This section searches 11 films that contain tellurium for one whose electron affinity is 3.629 eV, within 0.040 eV. Each candidate is calculated separately with PBE+D3(BJ) in VASP 6.6.1. These calculations used structures relaxed in advance with PBEsol. Earlier calculations give the following values of band gap for the candidates.

```
candidate         crystal structure    film  band gap (eV)
InTe(010)                      C2/m   6.7 Å          0.170
Cd5TeSeS3(11-20)                R3m   8.5 Å          1.468
KNaLi2Te2(110)                 Pmma   7.0 Å          1.780
Cd3Te2Se(100)                 I-4m2   9.0 Å          1.335
ZnHg2Te2Se(100)                Imm2   8.8 Å          0.718
CdTe(11-20)                wurtzite   9.2 Å          1.726
Be2Cd3TeS4(100)               I-4m2   7.7 Å          0.708
GaCuTeS(11-20)                  R3m   6.0 Å          0.301
ZnCdTe2(110)                  I-42d  11.1 Å          1.556
ZnTe(110)               zinc blende  19.3 Å          1.596
ZnCd2Te3(11-20)                P3m1   6.7 Å          1.639
```

Among films that contain tellurium, earlier calculations indicate that those with a larger band gap generally have a smaller electron affinity, and the selection was made on this basis.

1. ZnHg2Te2Se(100) is calculated first and gives 4.282 eV.
2. Since the result is too high, Cd5TeSeS3(11-20) is chosen next for its larger band gap of 1.468 eV. Its calculated value is 4.155 eV.
3. This result is too high, so a crystal with a larger band gap is taken next: KNaLi2Te2(110), with 1.780 eV. It gives 2.639 eV.
4. The result lies below the target, so ZnCdTe2(110), whose band gap is smaller at 1.556 eV, is calculated next. It yields 3.609 eV.

This crystal is therefore the one sought.